## Finding the right strain along [0001] under uniaxial stress for a target minimum direct gap in GaAlN2 (R-3m)

Using PBE in VASP, I looked for the strain along [0001] under uniaxial stress at which the minimum direct gap of GaAlN2 (R-3m) equals 2.578 eV to within 0.006 eV. I could only run the calculations at -0.8, 0, +0.8 and +1.6 %, so the answer has to come from those settings.

At 0 %, the result is 2.613 eV.

Too high, but a single run does not show which way the value moves. A second run at −0.8 % gives 2.625 eV.

That step went the wrong way, so I tried +0.8 %, on the other side. It gives 2.579 eV.

Since this is within the tolerance, there was no need for another run.